**Using pressure to steer Te2C (Pbcn) toward a chosen band gap**

The aim is to find the pressure at which Te2C (Pbcn) has a band gap of 0.6 eV, to within 0.1 eV. The runs use r2SCAN+D3(BJ) in GPAW. Only the settings 0, 0.5, 1 and 2 GPa are available, so the search is limited to these values.

At 0 GPa, the first result is 1.0 eV.

The value from the first run, made at the extreme setting, is too high. With only one direction left, we take 1 GPa next. The result is 0.6 eV. This meets the target of 0.6 eV within the tolerance. The search is complete.